The aim was to find the thickness of a film with (001) faces at which the mean nearest-neighbour distance of CaC2 (Cmcm) reached 1.7436 Å, within 0.0020 Å. This was answered with SevenNet-l3i5 calculations in SevenNet. Only the settings 4.8, 7.1, 9.5 and 11.9 Å were available for the runs.

At 4.8 Å, the first run gave 1.7212 Å.

With the first run already at the end of the available settings and its result too low, only one side was left to search. The run at 9.5 Å followed and gave 1.7423 Å.

This was close enough to 1.7436 Å, and the search was closed after two runs.